## Se (P3_121): setting the density by varying the share of Se replaced by S

For Se (P3_121), the share of Se replaced by S is sought at which the density comes to 4.21 g/cm³ (within 0.10 g/cm³). Calculations with PBE+D3(BJ) in GPAW were used for this. Apart from 0, 33.3, 50, 91.7 and 100 %, no settings are accessible to the runs.

The initial run was done at 50 % and yields 3.89 g/cm³. This is too low, and from one run the direction to go is not known, so a second run is made at 33.3 %. It gives 4.47 g/cm³. The closest result is 4.47 g/cm³, obtained with 33.3 %, and it is still outside the tolerance. The target of 4.21 g/cm³ lies between the results for 33.3 % and 50 %, which are neighbouring settings, so no further setting can be tried. Linear interpolation gives about 40.8 % as the point where the target would be reached.